Goal: a density of 6.43 g/cm³ for ZnSnO3 (R-3), within 0.01 g/cm³, by tuning the biaxial strain in the (0001) plane. Calculations: PET-OMat-S in UPET. For this, I am restricted to runs at 0, +0.5, +1 and +1.5 %.

First setting tried: +1.5 %. Result: 6.35 g/cm³. So far the result is too low. I know that stretching a crystal usually lowers its density, so the next setting to try was +0.5 %. It gave 6.43 g/cm³. This one is within tolerance: 6.43 g/cm³ at +0.5 %, after two runs.